Among 11 crystals that contain titanium, one is sought whose band gap lies within 0.1 eV of 2.6 eV. Candidates are calculated one after the other, using r2SCAN+D3(BJ)-ATM in the unnamed plane-wave code. The formation energies of the candidates come from earlier calculations. They are as follows.

```
candidate,structure,formation energy (eV/atom)
TiSiC2,R3m,-0.236
TiTe,WC type,-0.755
HfTiO4,Cmmm,-3.529
HfTiO4,I-4m2,-3.537
ZrTi2Ta2Si5,R3m,-0.371
Ti3Br4Cl2F6,C2/m,-2.615
HfTiO4,I4_1md,-3.539
SrTiO3,I4/mcm,-3.503
TiSiO4,F-43m,-3.076
TiSn2Se3S3,P3m1,-0.791
Ti3Br5ClF6,C2,-2.591
```

The choice is guided by earlier results for crystals that contain titanium. In these, a higher formation energy mostly comes with a smaller band gap.

1. The search starts with HfTiO4 (I4_1md). The result is 2.8 eV.
2. This is too high. A crystal with a higher formation energy is next: HfTiO4 (Cmmm), with −3.529 eV/atom. It gives 2.6 eV.

That is close enough to 2.6 eV. This crystal is the one looked for.